# Lattice parameter c of WSeS (R3m) as a function of pressure

This section searches for the pressure that gives WSeS (R3m) a lattice parameter c of 18.59 Å, with a tolerance of 0.04 Å. All runs use vdW-DF-cx, as implemented in Quantum ESPRESSO. The available settings are limited to 0, 1, 2 and 3 GPa.

The search begins at 0 GPa, with a result of 18.92 Å. The value so far is too high. Since pressure usually shortens the lattice parameters, the next setting is 2 GPa, which gives 18.39 Å. Drawing a straight line through the last two results gives about 1.2 GPa for the target. We use 1 GPa, the nearest available setting, and obtain 18.61 Å. This run is within the tolerance, and the search concludes after three runs.